At which biaxial strain in the (010) plane does GeSnN2 (Ima2) reach a volume per atom of 14.709 Å³, within 0.060 Å³? We answer that by running PBE calculations in GPAW. We can only run it at -3, -1.5, 0, +1.5 and +3 %, so those are the settings to pick from.

We start at 0 % and get 14.377 Å³. We know that stretching a crystal usually gives it more volume. With the current value too low, the sensible next step is +3 %, and that gives 14.987 Å³. A straight line through the last two runs hits the target at about +1.6 %. The nearest setting we can use is +1.5 %, which gives 14.680 Å³. That's within the tolerance of the target, so we can stop here.